### Setting the band gap of CdTe (zinc blende) by means of biaxial strain in the (111) plane

This section looks for the biaxial strain in the (111) plane that gives CdTe (zinc blende) a band gap of 0.37 eV, within 0.01 eV. All runs use LDA in FLEUR. Atomic positions and cells were relaxed beforehand with PBEsol. Calculations are available only at 0, +1, +2 and +3 %.

At 0 %, the first run gives 0.52 eV.

A value that is too high came from the first run. That run used a setting at the end of the range. The remaining candidates all lie on one side. +2 % comes next. The result is 0.37 eV. This value is close enough to the target. The search is complete.